The task is to find a pressure for Li2AuSn (F-43m). At that pressure, the Fermi velocity should be 10.611 ×10⁵ m/s, within 0.020 ×10⁵ m/s. Calculations with PBEsol in GPAW 26.7.0 answer this. The settings at which a calculation may be performed are restricted to 0, 1.5, 3, 4.5 and 6 GPa.

The first result is 10.738 ×10⁵ m/s. It comes from the run at 1.5 GPa. This is too high. One run does not show which way to go. So the second run is at 3 GPa. It gives 10.859 ×10⁵ m/s.

A linear estimate from the last two runs points to about -0.1 GPa. The run at 0 GPa is the nearest possible. Its value is 10.607 ×10⁵ m/s. The target is met within the tolerance. That ends the search after three runs.